**A wanted maximum zone-centre phonon frequency without LO shift within a set of crystals of two elements**

Using SIESTA with LDA, we calculate the maximum zone-centre phonon frequency without LO shift of one candidate at a time until one of the 13 crystals of two elements comes within 30 cm⁻¹ of 407 cm⁻¹. The following table gives the mean nearest-neighbour distance for each candidate, as obtained in earlier calculations.

| candidate | structure | mean nearest-neighbour distance (Å) |
|---|---|---|
| MnB2 | P6/mmm | 1.8808 |
| HfW2 | cubic Laves | 2.8005 |
| MgSn | R-3m | 3.0310 |
| WO3 | ReO3 type | 1.8923 |
| Al3Co2 | P-3m1 | 2.3804 |
| GeSn | rock salt | 2.8516 |
| CoSi | P2_13 | 2.2858 |
| GeSn | zinc blende | 2.6387 |
| RhO2 | rutile | 1.9246 |
| Ta2O5 | Cmmm | 1.9171 |
| Bi2O3 | Fd-3m | 2.1722 |
| Na2O | rutile | 2.2448 |
| CdBi2 | I4/mmm | 3.2304 |

The search is guided by a trend seen in earlier results for crystals of two elements, where a larger mean nearest-neighbour distance mostly goes with a lower maximum zone-centre phonon frequency without LO shift.

The first candidate is RhO2, and its maximum zone-centre phonon frequency without LO shift comes out as 781 cm⁻¹. The result is above the target, so the next candidate should have a larger mean nearest-neighbour distance. We take GeSn (zinc blende), whose mean nearest-neighbour distance is 2.6387 Å, and get 238 cm⁻¹. From the last two results, a straight line suggests a mean nearest-neighbour distance of roughly 2.4164 Å. Among the candidates still open, Al3Co2 is closest with 2.3804 Å. It gives 405 cm⁻¹. This crystal meets the target of 407 cm⁻¹ within the tolerance, so it is the one we were looking for. The search took three runs.